Search for the biaxial strain in the (010) plane at which Ti3NbB4 (Pm) reaches a given volume per atom

Task: find the biaxial strain in the (010) plane at which the volume per atom of Ti3NbB4 (Pm) reaches 10.64 Å³, within 0.03 Å³. Each run calculates the volume per atom with MACE-MPA-0 in MACE. Runs are possible only at -3.6, -2.4, -1.2 and 0 %.

The search starts at 0 % with a result of 10.81 Å³. The current value is too high. Since stretching a crystal usually gives it more volume, the next run uses -2.4 %, which gives 10.44 Å³. The last two runs give a linear estimate of about -1.1 %, so the next run is at -1.2 %, the nearest available setting. It gives 10.63 Å³. The tolerance is met, which completes the search after three runs.